Volume per atom of Ni3Mo (Pmmn) as a function of biaxial strain in the (001) plane

At what biaxial strain in the (001) plane does the volume per atom of Ni3Mo (Pmmn) come to 11.76 Å³, within 0.02 Å³? Calculations with PBEsol in the unnamed code answer this. The runs are restricted to 0, +0.8, +1.6 and +2.4 %.

The first run, at +0.8 %, gives 11.54 Å³.

It is known that stretching a crystal usually gives it more volume. As the value obtained so far is too low, +2.4 % is chosen next and yields 11.76 Å³. This meets the target within the tolerance and concludes the search.